Si2GeC (Cm): the biaxial strain in the (001) plane needed for a target volume per atom

The aim is the biaxial strain in the (001) plane at which the volume per atom of Si2GeC (Cm) comes to 14.659 Å³, within 0.040 Å³. The runs use PBEsol in GPAW 26.7.0. Calculations are available only at -2, -1, 0, +1 and +2 %.

The search starts at 0 %, which gives 15.061 Å³. The current value is too high, and stretching a crystal usually gives it more volume. This points to -2 % as the next setting. It gives 14.682 Å³. That result meets the target of 14.659 Å³ within the tolerance. The search stops after two runs.